We seek, among 15 crystals of three elements, a crystal whose minimum direct gap equals 4.5 eV to within 0.3 eV. Each candidate is computed in turn with HSE06@PBE in GPAW. The structures used here come from relaxations with r2SCAN.

For every candidate, mean atomic mass is known in advance:

\begin{tabular}{lr}
\hline
candidate & mean atomic mass (u) \\
\hline
AgNbO3 (R-3) & 49.8 \\
MgGeN2 (R3m) & 31.2 \\
KAsF6 (R-3) & 28.5 \\
Tl2TeI6 (Fm-3m) & 144.2 \\
GaInO3 (R-3) & 46.5 \\
AlGaSe3 (C2/m) & 66.7 \\
Zr3HfS8 (P1) & 59.1 \\
Ge2SnTe3 (Immm) & 107.8 \\
NaMgF3 (Pnma) & 20.9 \\
Y3Si6N11 (P4bm) & 29.5 \\
TaNbO5 (I4mm) & 50.6 \\
InAgS2 (I-42d) & 71.7 \\
GeSnSe2 (Cmc2\_1) & 87.3 \\
WSnO5 (Pmc2\_1) & 54.6 \\
CsAuBr3 (I4/mmm) & 113.9 \\
\hline
\end{tabular}

Among crystals of three elements, a higher mean atomic mass has mostly gone with a smaller minimum direct gap in earlier results. The choice of candidates follows this trend.

1. For TaNbO5, the first candidate, the calculated minimum direct gap is 3.2 eV.
2. A lower mean atomic mass is needed, and MgGeN2 (31.2 u) is calculated next, returning 1.5 eV.
3. Against expectation, MgGeN2 moves the result away from the target, so more than mean atomic mass is at work. The search proceeds. Since the value is too low, NaMgF3 is tried next, having a lower mean atomic mass of 20.9 u. It yields 9.4 eV.
4. A straight line through the last two results puts the target at a mean atomic mass of about 27.3 u. Closest among those left is KAsF6 (28.5 u), which gives 8.1 eV.
5. A higher mean atomic mass is needed, and Y3Si6N11 (29.5 u) is calculated next, returning 4.5 eV.

Matching the target of 4.5 eV, this crystal is the one sought, found after five runs.